The task is to find a crystal with a minimum direct gap of 1.326 eV, within 0.100 eV, among 13 crystals that contain aluminium. Calculations run one by one with PBE in SIESTA. The crystal structures were relaxed beforehand with PBEsol.

Already available for all candidates: the mean atomic mass.

| candidate | structure | mean atomic mass (u) |
|---|---|---|
| ScAlN2 | I4_1/amd | 25 |
| AlB5N6 | R3 | 14 |
| RbAlH8N4 | P4/n | 13 |
| LaYAl2O6 | R32 | 38 |
| Y2AlInN4 | R3m | 47 |
| AlGa2In3N6 | P31m | 50 |
| ScAl2GaN4 | Pm | 28 |
| LaAl2BO6 | R32 | 30 |
| GaAlAs2 | Pmc2_1 | 62 |
| Al3InO6 | R3 | 29 |
| ZrAl2PbO6 | I-42m | 45 |
| Al6AsP5 | Pm | 33 |
| Sc2Al2InN5 | C2/m | 33 |

Earlier results for crystals that contain aluminium show a trend. Those with a higher mean atomic mass mostly have a smaller minimum direct gap. This guides the choice of the next candidate.

ScAl2GaN4 is calculated first. It gives 3.444 eV. That is too high. Next comes a crystal with a higher mean atomic mass: Y2AlInN4, at 47 u. It gives 1.348 eV. With 1.348 eV, Y2AlInN4 meets the target. Two runs were needed.